For ZrCu (Cmcm), the strain along [001] under uniaxial stress that brings the Fermi velocity to 2.424 ×10⁵ m/s within 0.009 ×10⁵ m/s was sought through calculations with PBE in FLEUR MaX-R8.1. The structures used had been relaxed beforehand with PBEsol. The settings available for the runs are limited to 0, +1, +2 and +3 %.

The first run, at 0 %, gave 2.441 ×10⁵ m/s. With the first run placed at the end of the range and its value found to be too high, the settings on one side were excluded. The calculation at +2 % followed and gave 2.347 ×10⁵ m/s. With the target enclosed by the runs at 0 % and +2 %, the setting +1 % was chosen in between. It yielded 2.397 ×10⁵ m/s. The search was concluded without success. Neighbouring settings 0 % and +1 % give results on either side of 2.424 ×10⁵ m/s, but outside the tolerance. A linear estimate puts the target at roughly +0.4 %, while the best available result is 2.441 ×10⁵ m/s, for 0 %.